**Search among crystals that contain phosphorus for a target band gap**

We searched 12 crystals that contain phosphorus for one with a band gap of 1.6 eV (within 0.1 eV). Candidates were calculated one after another with optB88-vdW in SIESTA 5.4.2. Before these calculations, all structures had already been relaxed with PBE.

The table below gives the known mean atomic mass of each candidate.

```
candidate   structure  mean atomic mass (u)
AlGa2P3          C222                  43.2
AlGa2In3P6         Pm                  58.1
LuAgPF            R3m                  83.2
Ga3InP4           R3m                  56.0
AlGaInP3         Imm2                  50.7
GaInP2           P3m1                  61.6
Sc2AsPO8        I-4m2                  27.0
HgPt5P         P4/mmm                 172.4
Y2PN           P4/mmm                  55.7
AlGa5P6            Pm                  46.8
TaNbP2           Imm2                  84.0
AlGa3In2P6         Pm                  54.3
```

The choice followed earlier results for crystals that contain phosphorus, in which a higher mean atomic mass was mostly accompanied by a smaller band gap. We started with HgPt5P, which gave 0.0 eV. This was too low, so a crystal with a lower mean atomic mass came next: TaNbP2, whose mean atomic mass is 84.0 u. It gave 0.0 eV. Since the result was too low, we chose Sc2AsPO8, with a lower mean atomic mass (27.0 u). Its result was 3.7 eV. Joining the last two results by a straight line gave a mean atomic mass of about 59.4 u. We took AlGa2In3P6, the nearest remaining candidate at 58.1 u, and got 1.0 eV. From a linear estimate through the last two results, the target lay near a mean atomic mass of 51.2 u. Of the candidates left, AlGaInP3 came closest with 50.7 u. It gave 1.4 eV. Too low. The next candidate, AlGa2P3, had a lower mean atomic mass of 43.2 u and came out at 1.6 eV. This was the crystal we were looking for, so the search ended after six runs.